At which biaxial strain in the (110) plane does the minimum direct gap of MgO (rock salt) reach 6.93 eV, within 0.04 eV? Calculations with G0W0@PBE in VASP 6.6.1 answer this. These calculations use structures previously relaxed with PBEsol. The choice is limited to -0.8, 0, +0.8 and +1.6 %, since runs are possible only there.

At +1.6 %, the first run gives 6.82 eV. Too low at the end of the range: the first run leaves only one side to search. Running +0.8 % next gives 7.02 eV. The target of 6.93 eV falls between the results for the adjacent settings +0.8 % and +1.6 %, and neither is within the tolerance. Interpolation gives about +1.16 %. Of the settings available, +0.8 % is closest, with 7.02 eV.